The search for a given formation energy among crystals that contain bromine

This section searches 14 crystals that contain bromine for one whose formation energy equals -0.331 eV/atom, allowing a deviation of 0.070 eV/atom. Each candidate is calculated separately in VASP 6.6.1 with PBEsol. Values of the volume per atom, obtained in earlier calculations, are available for all candidates and are given below.

| candidate | volume per atom (Å³) |
|---|---|
| NaCuBr2 (R-3m) | 21.7 |
| Au3IBr2 (I4/mmm) | 23.4 |
| Cs3I2Br (I4/mmm) | 53.0 |
| CsPbBr3 (Pnma) | 36.7 |
| NaCdHBr2 (Pmmm) | 22.1 |
| CsRbSnIBr5 (Imm2) | 35.9 |
| Cs2Cd2Br3Cl3 (R-3m) | 30.6 |
| Mg6P3Br2Cl (R32) | 23.6 |
| Ag3IBr2 (P-6m2) | 24.7 |
| CuAg2Br3 (P-3m1) | 21.2 |
| Cs3LaBr6 (Fm-3m) | 48.5 |
| Cs3HoBr6 (Fm-3m) | 44.8 |
| La2Br3Cl3 (P-6) | 27.8 |
| NaBrO3 (P2_13) | 14.9 |

Among crystals that contain bromine, a larger volume per atom has generally been found to accompany a lower formation energy in earlier results. The selection of candidates is guided accordingly. Starting with Au3IBr2, the calculated formation energy is 0.081 eV/atom. This value is too high, so a crystal with a larger volume per atom is considered next: Cs2Cd2Br3Cl3, whose volume per atom is 30.6 Å³. It gives -1.445 eV/atom. Linear estimation from the two latest results indicates a volume per atom of about 25.3 Å³. Of those remaining, Ag3IBr2 (24.7 Å³) is the nearest, and it gives -0.311 eV/atom. The deviation from the target lies within the tolerance. This crystal is accordingly the one sought, found after three runs.